## A target elastic constant C12 among crystals of space group P3m1 that contain boron

The goal is a crystal with an elastic constant C12 of 153.6 GPa, within 4.0 GPa. The candidates are 10 crystals of space group P3m1 that contain boron. We compute them one after another with PET-OMat-S in UPET.

Known values of the volume per atom, from earlier calculations, are listed for each candidate in the table.

```
candidate  volume per atom (Å³)
Al3BSbP3                  20.28
YAl4BN6                   11.00
WMoB                      12.99
AlBP2                     16.14
Ga3BSbP3                  20.20
Ga5BP6                    19.28
In3BSbP3                  24.55
InB2N3                     8.91
AlB2PN2                    9.61
B3SbAsP                   14.68
```

Previous results on crystals of space group P3m1 that contain boron indicate that the elastic constant C12 is mostly lower where the volume per atom is larger. The search relies on this trend.

The first candidate is Ga5BP6. Its elastic constant C12 comes out as 49.4 GPa. This falls short of the target. The next candidate has a smaller volume per atom. We choose AlBP2, with 16.14 Å³, which yields 48.1 GPa. Against the rule of thumb, AlBP2 increases the distance to the target. The volume per atom is thus not all that counts. Since the value is below the target, we try B3SbAsP, with a smaller volume per atom of 14.68 Å³. This gives 52.5 GPa. The result undershoots. A smaller volume per atom should help, so we take WMoB (12.99 Å³). It returns 156.4 GPa. It matches 153.6 GPa within the tolerance. The search ends after four runs.